Matching the mean nearest-neighbour distance of Al3Ag2 (P-3m1) to a target by changing the strain along [0001] under uniaxial stress

The aim is to find the strain along [0001] under uniaxial stress at which Al3Ag2 (P-3m1) has a mean nearest-neighbour distance of 2.520 Å, to within 0.003 Å. Calculations use r2SCAN in the unnamed code. The choice of setting is limited to -4.5, -3, -1.5 and 0 %.

We start at 0 %. The result is 2.586 Å.

The value so far is too high. Since stretching a crystal usually moves its atoms apart, the next setting is −3 %. It gives 2.542 Å.

Drawing a straight line through the last two results gives about −4.5 %. At −4.5 %, the nearest setting, the result is 2.520 Å.

The target is met within the tolerance, and the search is complete.